## Tuning the strain normal to the plane of SrLaGaO4 (I4mm) by biaxial strain in the (110) plane

The task is to locate the biaxial strain in the (110) plane for which the strain normal to the plane of SrLaGaO4 (I4mm) equals -1.11 %, with a tolerance of 0.10 %. All runs use vdW-DF-cx in SIESTA 5.4.2. Runs can be carried out at -1.5, -0.75, +0.75 and +1.5 %, and at no other settings.

Starting at -0.75 %, the calculation returns 0.59 %.

It is known that a crystal that is stretched in a plane usually gets thinner across it. With the current value too high, the search therefore continues at +1.5 %, where the result is -1.09 %. The result is close enough to the target value of -1.11 %, so the search ends after two runs.